# Tuning the volume per atom of CdZnS2 (P-4m2) through the pressure

The question was at which pressure the volume per atom of CdZnS2 (P-4m2) reached 21.45 Å³, within 0.06 Å³. We answered it with PBEsol calculations in VASP 6.6.1. The answer had to come from runs at 0, 0.5, 1 and 2 GPa. Those were the only settings allowed.

First we tried 1 GPa. That gave 21.57 Å³. So far the result was too high. It is known that pressure lowers the volume per atom. That pointed to 2 GPa as the next setting. The run gave 21.29 Å³. Results for the neighbouring settings 1 GPa and 2 GPa bracketed the target of 21.45 Å³. Neither was close enough. The best was 1 GPa, with 21.57 Å³. A straight line between the two results hit the target at about 1.43 GPa. No setting was found.